### A search for a set elastic constant C13 across crystals of space group P4_2/mmc

Goal: pick, from 8 crystals of space group P4_2/mmc, a crystal with an elastic constant C13 of 20.5 GPa within 4.0 GPa. The elastic constant C13 comes from PET-OMAD-S runs in UPET, one candidate at a time.

The following table gives the volume per atom of the candidates, taken from earlier calculations.

| candidate | volume per atom (Å³) |
|---|---|
| Ti2AlW | 15.6 |
| AgSnAs | 25.3 |
| AlWMo2 | 15.0 |
| PdS | 18.3 |
| SrAgAs | 30.8 |
| PtS | 18.3 |
| AgGeAs | 22.0 |
| PdO | 12.3 |

Earlier results for crystals of space group P4_2/mmc show that a larger volume per atom mostly goes with a lower elastic constant C13. This guides the choice of the next candidate.

First, Ti2AlW yields 83.2 GPa. The result exceeds the target. We move to a larger volume per atom and take AgGeAs (22.0 Å³), which yields 38.7 GPa. From the last two results, a linear estimate gives a volume per atom of about 24.6 Å³. The closest candidate left is AgSnAs (25.3 Å³), which gives 36.5 GPa. To bring the value down, we pick a crystal with a larger volume per atom, SrAgAs at 30.8 Å³. It gives 18.9 GPa. The result lies within the tolerance, so this is the crystal we look for, found after four runs.